Setting the lattice parameter a of K5LiSe3 (P-62m): a search over pressure

The question is which pressure brings the lattice parameter a of K5LiSe3 (P-62m) to 8.51 Å, within 0.02 Å. Calculations with PBE in GPAW answer it. Runs are available only at 0, 1, 2 and 3 GPa.

The search begins at 0 GPa, with a result of 8.79 Å. Pressure usually shortens the lattice parameters. With the value too high, the next run uses 1 GPa and gives 8.63 Å. From a straight line through the two latest results, the target is expected near 1.8 GPa. At 2 GPa, the nearest setting available, the result is 8.52 Å. This is within tolerance. The search ends.

All runs described above are listed below in the order performed.

| pressure (GPa) | a (Å) |
|---|---|
| 0 | 8.79 |
| 1 | 8.63 |
| 2 | 8.52 |